Goal of this workflow: among 8 crystals that contain hydrogen, find one whose volume per atom is within 0.30 Å³ of 18.58 Å³. The candidates are calculated one at a time in UPET at the PET-MAD-S 1.6 level.

We already have the mean atomic mass of all candidates. Here it is:

```
candidate,mean atomic mass (u)
KHF2 (I4/mcm),20
LaHO (Fddd),52
Na2ZnHgH6 (Fm-3m),32
ScGaTe2H2 (Pmm2),62
MgH2 (Pa-3),9
ZrTeH2O6 (R-3),32
CsKH2F4 (I422),31
AlHO2 (Pa-3),15
```

Among crystals that contain hydrogen, a higher mean atomic mass has mostly gone with a larger volume per atom in earlier results, and the search uses this to choose candidates. For LaHO, the first candidate, we get 17.26 Å³. That is too low, so we move to a crystal with a higher mean atomic mass: ScGaTe2H2, at 62 u. It gives 18.57 Å³. Since the value is within the tolerance, this is the crystal the search was meant to find.